Finding the share of Ga replaced by In at which AlGa3AsP3 (R3m) reaches the wanted volume per atom

This report tracks a search for the share of Ga replaced by In that brings the volume per atom of AlGa3AsP3 (R3m) to 25.7 Å³ within 0.2 Å³, using PBE in VASP 6.6.1. The available settings are limited to 0, 33.3, 66.7, 83.3 and 100 %.

Starting at 83.3 % gives 24.9 Å³.

The value is too low. With one run the direction is unknown, so we try 100 %, which gives 25.7 Å³.

This is within tolerance of the target, so the search ends.